Progress on finding the biaxial strain in the (001) plane that gives MgGa2Se2S2 (C2) the wanted band gap

At what biaxial strain in the (001) plane does the band gap of MgGa2Se2S2 (C2) come to 2.291 eV, within 0.006 eV? To answer this, we ran calculations with PBE in GPAW at a sequence of settings. All calculations start from structures that had previously been relaxed with PBEsol. Only the settings 0, +0.75, +1.5 and +2.25 % were available for runs, and no values between them have been computed.

Our starting point was +0.75 %, where the calculation gave 2.332 eV.

Since the value was above the target and one run alone gave no indication of direction, we tried +1.5 % next and obtained 2.293 eV.

The result matches the target of 2.291 eV within the tolerance, and with two runs made the search was finished.